## Searching crystals of four elements for a target band gap

The goal is a band gap of 4.6 eV, within 0.1 eV, found among 9 crystals of four elements. The band gap of each candidate is calculated in turn with LDA in VASP. The crystal structures were relaxed beforehand with PBE. The mean atomic mass of every candidate is already known and listed below.

<table>
<tr><th>candidate</th><th>mean atomic mass (u)</th></tr>
<tr><td>Li2ZnSnS4 (I-42m)</td><td>40.78</td></tr>
<tr><td>SiSnPbC (Pmm2)</td><td>91.50</td></tr>
<tr><td>Sr2NbRuO6 (I4/m)</td><td>46.52</td></tr>
<tr><td>CsKSnCl6 (F-43m)</td><td>55.94</td></tr>
<tr><td>PdIrRu2Si2 (P-6m2)</td><td>92.83</td></tr>
<tr><td>Ba2NaReO6 (Fm-3m)</td><td>57.99</td></tr>
<tr><td>Y3Sc2InN6 (P3m1)</td><td>46.29</td></tr>
<tr><td>Sc2P3H3O9 (P6_3/m)</td><td>19.40</td></tr>
<tr><td>TiSiN2O (Cm)</td><td>23.99</td></tr>
</table>

For crystals of four elements, the mean atomic mass and the band gap have mostly moved in opposite directions in earlier results. So we pick candidates with that in mind.

For Sr2NbRuO6, the first candidate, the calculation gives 0.0 eV. The value falls short, so we pick Sc2P3H3O9, with a lower mean atomic mass of 19.40 u. Its result is 4.6 eV. This crystal meets the target, and we stop.